Which strain along [11-20] under uniaxial stress brings the volume per atom of Al2AsP (P3m1) to 21.534 Å³, within 0.009 Å³? GFN1-xTB calculations in tblite give the answer. We can run at 0, +0.5, +1 and +1.5 % only.

The search starts at 0 %, which gives 21.465 Å³. Because stretching a crystal usually gives it more volume, a value that is too low points to +0.5 % as the next setting. It gives 21.510 Å³. From the last two runs, a straight line points to about +0.77 %. Running at the nearest setting, +1 %, gives 21.555 Å³. The target of 21.534 Å³ falls between the results for +0.5 % and +1 %, and neither is close enough. The best available is +1 %, with 21.555 Å³. Interpolating linearly between the two gives about +0.77 %.